### Search over the pressure for a target volume per atom of Ba2SrSi6N2O12 (P3)

The pressure at which the volume per atom of Ba2SrSi6N2O12 (P3) reaches 13.4 Å³, within 0.1 Å³, is sought by calculations with MACE-MPA-0 in MACE. No settings other than 0, 3, 6 and 12 GPa were considered in the runs.

At 0 GPa, the first run yields 14.0 Å³. The result is too high, and pressure lowers the volume per atom. The next setting is therefore 3 GPa, for which 13.4 Å³ is obtained. The target of 13.4 Å³ is met within the tolerance, and the search is stopped.